**Which strain along [001] under uniaxial stress gives GeSe2 (I-42d) the wanted volume per atom**

At which strain along [001] under uniaxial stress does the volume per atom of GeSe2 (I-42d) reach 29.317 Å³, within 0.009 Å³? We answer this with PBE calculations in GPAW. The available runs cover 0, +1.5, +3 and +4.5 % and no other settings.

At 0 %, the first calculation yields 29.360 Å³.

Because the first run already sits at an extreme setting and its value is too high, the search can only move in one direction. The next run takes +1.5 % and yields 29.319 Å³.

This value falls within the tolerance, and the search concludes.